# Screening crystals that contain antimony for a given effective electron mass

The aim is to find which of 8 crystals that contain antimony has an effective electron mass of 0.39 mₑ, within 0.01 mₑ. The effective electron mass is calculated for one candidate at a time with LDA in FLEUR. All structures used here had previously been relaxed with PBEsol. Earlier calculations provide the band gap for all candidates, as listed below.

| candidate | band gap (eV) |
|---|---|
| CaSb2O6 (P-31m) | 2.717 |
| BaSb2O6 (P-31m) | 2.944 |
| Al2SbAs (R3m) | 0.332 |
| TaFeSb (half-Heusler) | 0.826 |
| K2TaSbO6 (Fm-3m) | 2.540 |
| TiCoSb (half-Heusler) | 1.097 |
| AlSb (zinc blende) | 1.158 |
| TaSbO4 (Cmmm) | 0.792 |

Earlier results for crystals that contain antimony show that those with a larger band gap mostly have a larger effective electron mass. This was used to guide the choice.

1. K2TaSbO6 is calculated first. Its effective electron mass is 0.36 mₑ.
2. The value is below the target, and CaSb2O6, with a larger band gap of 2.717 eV, is tried next. It gives 0.39 mₑ.

The result matches the target of 0.39 mₑ, so this is the crystal sought. The search took two runs.